### Volume per atom of CsAgO (I4/mmm) as a function of share of Cs replaced by K

Problem: at which share of Cs replaced by K does the volume per atom of CsAgO (I4/mmm) reach 24.163 Å³, within 0.200 Å³? Calculations with PBEsol in VASP 6.6.1 answer this. The set of settings for which results can be obtained is limited to 0, 25, 50, 75 and 100 %.

The first run, at 25 %, gives 25.270 Å³.
Since the value exceeds the target and one run gives no direction, the next run is at 0 %. The result is 26.289 Å³.
A straight line through the last two runs reaches the target at about 52 %. The nearest available setting is 50 %, which gives 24.208 Å³.
This meets the target 24.163 Å³ within the tolerance. The search ends, having taken three runs.